The task in this entry is to find, among 13 crystals of space group C2/m, one whose band gap is 1.60 eV within 0.20 eV. Each candidate is calculated separately with PBEsol in Quantum ESPRESSO. The mean nearest-neighbour distance of each candidate is known from earlier calculations and is listed below.

| candidate | mean nearest-neighbour distance (Å) |
|---|---|
| ZrTa2CrW2 | 2.70 |
| Hg2Pd3PtTe6 | 2.67 |
| NaMnO2 | 2.02 |
| LiO | 1.73 |
| LiTaO3 | 1.99 |
| Al3Ni | 2.57 |
| ZrHfCo4Si4 | 2.34 |
| Zr2TiGeO8 | 1.95 |
| Mg2P2O7 | 1.63 |
| Ir3WO8 | 1.96 |
| CdPb4Te5 | 3.12 |
| K3La2YTe6 | 3.20 |
| HfTi4N5 | 2.08 |

For crystals of space group C2/m, earlier results show that a smaller band gap mostly comes with a larger mean nearest-neighbour distance. This guides my choice among the candidates.

1. The first candidate is HfTi4N5, and its band gap comes out as 0.00 eV.
2. That is too low, so I turn to a crystal with a smaller mean nearest-neighbour distance: Mg2P2O7, whose mean nearest-neighbour distance is 1.63 Å. It gives 5.43 eV.
3. From the last two results, a straight line points to a mean nearest-neighbour distance of about 1.95 Å. I take Zr2TiGeO8, whose mean nearest-neighbour distance of 1.95 Å is the closest remaining, and get 1.48 eV.

This crystal meets the target of 1.60 eV, so the search ends here.